This entry tracks a search over biaxial strain in the (001) plane for TaNbGa6 (P4/mmm). The target is a volume per atom of 16.3 Å³ within 0.1 Å³, and each run uses r2SCAN in GPAW 26.7.0. Only -1.5, 0, +1.5 and +3 % are available as settings for the runs.

Run 1, at 0 %, comes out at 15.7 Å³.

Because stretching a crystal usually gives it more volume, a value that is too low means stepping toward +3 %. Result: 16.4 Å³.

That is within tolerance, so the search stops here.

Between the runs, interpolation places the exact target of 16.3 Å³ at about +2.57 %.